# Target mean nearest-neighbour distance for BaHf2PbO6 (P4/mmm) through adjustment of the biaxial strain in the (001) plane

For BaHf2PbO6 (P4/mmm), we search for the biaxial strain in the (001) plane that brings the mean nearest-neighbour distance to 2.2363 Å within 0.0030 Å. Each run is an r2SCAN calculation in VASP 6.6.1. We can run the calculation at -2.4, -1.6, -0.8 and 0 %, and at no other setting.

The first run, at 0 %, gives 2.2420 Å. The result so far is too high, and stretching a crystal usually moves its atoms apart. On that basis the search continues with -1.6 %, which returns 2.2160 Å.

With the target between the values at -1.6 % and 0 %, we choose -0.8 % next and obtain 2.2287 Å. This search finds no suitable setting. The results for -0.8 % and 0 % lie on opposite sides of 2.2363 Å, and neither is within the tolerance. The nearer is 0 %, at 2.2420 Å. If the result changes linearly between them, the target corresponds to about -0.34 %.